Search for the biaxial strain in its plane that yields a target band gap in In6Se5S (single layer)

The biaxial strain in its plane required for the band gap of In6Se5S (single layer) to reach 2.09 eV, within a tolerance of 0.04 eV, is located by a series of PBEsol runs in GPAW. The accessible settings were limited to -2.4, -1.2, 0, +1.2 and +2.4 %, and no intermediate values were considered.

At +1.2 %, a value of 1.52 eV is obtained.

This falls short of the target, and with only one run available the direction of change is unknown. A run at +2.4 % gives 1.31 eV.

A linear estimate from the last two runs places the target near −2.1 %, so the closest available setting, −2.4 %, is used next and yields 2.06 eV.

The tolerance is therefore satisfied, and the search was completed after three runs.